Finding the biaxial strain in the (11-20) plane that gives ZnSiN2 (R-3m) a chosen mean nearest-neighbour distance

Aim: find the biaxial strain in the (11-20) plane at which ZnSiN2 (R-3m) has a mean nearest-neighbour distance of 1.973 Å, within 0.004 Å. Method: PET-OMat-S, run in UPET. Calculations are limited to -2, -1, 0, +1 and +2 %.

First run at 0 %: the result is 2.003 Å.

−1 % is tried next because the value so far is too high and stretching a crystal usually moves its atoms apart. The result is 1.981 Å.

The step was in the right direction but fell short. A run at −2 % gives 1.960 Å.

Closest result: −1 %, at 1.981 Å. It is still outside the tolerance. The target of 1.973 Å falls between the results for the neighbouring settings −2 % and −1 %, and a straight line between them reaches it at about −1.4 %. No setting fits.

The runs so far, listed in the order in which they were carried out.

```
strain (%),mean nearest-neighbour distance (Å)
0,2.003
-1,1.981
-2,1.960
```